### Locating the biaxial strain in the (001) plane that yields a desired density for VCo2NiSi2 (Pmc2_1)

For VCo2NiSi2 (Pmc2_1), we vary the biaxial strain in the (001) plane until the density matches 6.60 g/cm³ to within 0.01 g/cm³, calculated with PBE in VASP. Runs can be carried out only at 0, +0.8, +1.6 and +2.4 %, with no intermediate settings.

The search begins at 0 %, with a result of 6.65 g/cm³. +1.6 % is chosen next because the value is too high and stretching a crystal usually lowers its density. This run gives 6.57 g/cm³. A linear estimate from the last two points places the target near +1.00 %. We run the closest setting, +0.8 %, and obtain 6.60 g/cm³. No further adjustment is required, as this result meets the tolerance.